To find which of 12 crystals that contain tellurium reaches a minimum direct gap of 1.361 eV within 0.090 eV, the candidates are calculated one after another with SIESTA at the vdW-DF-cx level. All crystals were first relaxed at the PBE level, and these structures were then used throughout. Listed below is the known mean atomic mass of each candidate crystal.

| candidate | structure | mean atomic mass (u) |
|---|---|---|
| La4Te3N2 | Pnnm | 107.38 |
| Zn2Hg2TeSeS2 | Pm | 100.33 |
| MgZn2Te3 | P3m1 | 89.64 |
| Zn3TeSeS | P3m1 | 72.46 |
| Li2Te | antifluorite | 47.16 |
| MgTe | P6_3mc | 75.95 |
| GeSn2Te3 | P-3m1 | 115.47 |
| BaAl4PbTe8 | P422 | 105.23 |
| ZnBe3Te2S2 | R3m | 51.47 |
| Mg2Zn2Te3Se | R3m | 80.14 |
| Na2Te | Pnma | 57.86 |
| RbKLa2Te4 | C2/m | 114.10 |

For crystals that contain tellurium, earlier results show that the mean atomic mass and the minimum direct gap mostly move in opposite directions, with a higher mean atomic mass usually coinciding with a smaller minimum direct gap, and the search made use of this.

GeSn2Te3 is taken as the first candidate and yields 0.198 eV. The value lies below the target, which points to a candidate whose mean atomic mass is lower. For MgZn2Te3, with 89.64 u, the result is 1.365 eV. As this result meets the target within the tolerance, this crystal is the one being looked for, and the search was complete after two runs.